## Selecting a crystal from crystals of space group P6_3/mmc by its density

The aim of this numerical experiment is to find, among 15 crystals of space group P6_3/mmc, one whose density is 3.5 g/cm³ within 0.5 g/cm³. The density is calculated with PBE in the unnamed plane-wave code, one candidate at a time. For every candidate the mean atomic mass is known in advance, and it is given in the table below.

| candidate | mean atomic mass (u) |
|---|---|
| Ni2Cu | 60.3 |
| CoRu2 | 87.0 |
| AgAs | 91.4 |
| K3Pd | 55.9 |
| K3Rh | 55.1 |
| Sc3AuB | 68.5 |
| YZr3 | 90.6 |
| Mo2Bi | 133.6 |
| P | 31.0 |
| SrO | 51.8 |
| W2C3 | 80.7 |
| Nb3Sn | 99.4 |
| WC | 97.9 |
| NbMnP2 | 52.4 |
| NbSi | 60.5 |

Among crystals of space group P6_3/mmc, a higher mean atomic mass has in earlier results mostly gone together with a higher density. The search uses this to decide which candidate to try. As the first candidate we take Ni2Cu. Its density comes out at 8.9 g/cm³. Because the last result is too high, we move to SrO, whose mean atomic mass of 51.8 u is lower. The calculation yields 4.2 g/cm³. The result is above the target, so we continue with P, a candidate with a lower mean atomic mass (31.0 u), and obtain 3.5 g/cm³. The crystal therefore matches the target within the tolerance and is the one the search was looking for.